The target is a band gap of 7.26 eV for KF (rock salt), within 0.05 eV, and the setting to be found is the pressure. All runs use r2SCAN in VASP. Only the settings 0, 2.5, 5, 7.5 and 10 GPa can be used for the calculations.

We start at 0 GPa, which gives 6.91 eV.

The starting setting sat at the edge of what is available, and the value it produced is too low. That leaves only settings on one side. Running 2.5 GPa next gives 7.25 eV. That is within the accepted range of the target, so the search finishes here.